Setting the volume per atom of Mg3Te2Se (P3m1) by biaxial strain in the (0001) plane

This memo tracks a search on Mg3Te2Se (P3m1). The biaxial strain in the (0001) plane is varied until the volume per atom is 30.54 Å³ within 0.04 Å³. All runs use LDA in CP2K 2026.2. Results can be obtained only for -1, -0.5, 0, +0.5 and +1 %.

Start at +1 %. Result: 30.95 Å³. The value so far is too high. Since stretching a crystal usually gives it more volume, the next setting is 0 %. It gives 30.56 Å³. This is within the tolerance. The search ends after two runs.